We looked for the biaxial strain in the (001) plane at which the volume per atom of FeS2 (Pnnm) comes to 13.207 Å³, allowing a tolerance of 0.040 Å³. Each run used PBE in CP2K 2026.2. Bear in mind that we can only look at -2, -1, 0, +1 and +2 %, since those are the settings for which runs can be done here.

The search begins at +1 %, which gives 13.833 Å³.
The value so far is too high. Since stretching a crystal usually gives it more volume, the next setting to try is 0 %, which gives 13.624 Å³.
From the last two runs, a linear estimate places the target at about -2.0 %. At -2 %, the closest available setting, the result is 13.214 Å³.
That is close enough to the target of 13.207 Å³, and the search ends.